The task is to set the thickness of a film with (110) faces so that the mean nearest-neighbour distance of CdSe (rock salt) is 2.6987 Å, give or take 0.0070 Å. We use PET-OMAD-S calculations in UPET. The runs are limited to 4, 8, 12 and 16 Å.

We start at 4 Å. The result is 2.5877 Å. The search started at one end of the range, and the result was too low. That leaves only the settings on one side. I chose 8 Å for the next run. The result was 2.6523 Å. The last step helped, but it was too small. The next run is at 12 Å, further on. It gives 2.6953 Å. So the target of 2.6987 Å is met within the tolerance. It took three runs.